## Target elastic constant C11 of ScSb (rock salt) and the corresponding pressure

For ScSb (rock salt), the pressure that brings the elastic constant C11 to 212 GPa within 2 GPa was sought through calculations with PET-OMAD-S in UPET 0.3.1. Only the values 0, 1.5, 3 and 4.5 GPa can be sampled in the calculations.

At 0 GPa, the first calculation yielded 167 GPa.
Since the first run, at the outermost setting, gave too low a value, only one direction was left open. Accordingly, 3 GPa was examined next, and 201 GPa was obtained.
By a linear estimate, the target is reached at about 4.0 GPa. The run at the nearest setting, 4.5 GPa, yielded 213 GPa.
This meets the target of 212 GPa: at 4.5 GPa, 213 GPa is obtained. The search required three runs.